### Solution: choosing the thickness of a film with (11-20) faces that gives LiAlO2 (R-3m) its wanted electron affinity

For LiAlO2 (R-3m), find the thickness of a film with (11-20) faces at which the electron affinity comes to 2.407 eV within 0.010 eV. Each run is a calculation with PBEsol in SIESTA. At settings other than 5.6, 7, 8.4 and 9.8 Å, no runs are possible.

To begin, 8.4 Å is tried, giving 2.324 eV. One run cannot tell which way raises the value, so the next is at 9.8 Å. It gives 2.272 eV. Turning around after the wrong step, the run at 7 Å gives 2.403 eV. That result is close enough to the target of 2.407 eV, and the search stops after three runs.